My question here is simple: what biaxial strain in the (001) plane brings the density of InP3O9 (Cc) to 3.200 g/cm³, give or take 0.005 g/cm³? To find out, I ran SevenNet-0 calculations in SevenNet. Only the following settings could be computed: -0.8, 0, +0.8 and +1.6 %.

At 0 %, the result is 3.230 g/cm³.

So far the value was too high. It is well established that stretching a crystal usually lowers its density, so the next setting to try was +0.8 %, and it gave 3.197 g/cm³.

That result lies within the tolerance, so two runs were all it took.

If I interpolate between my runs, the value should be exactly 3.200 g/cm³ near +0.727 %.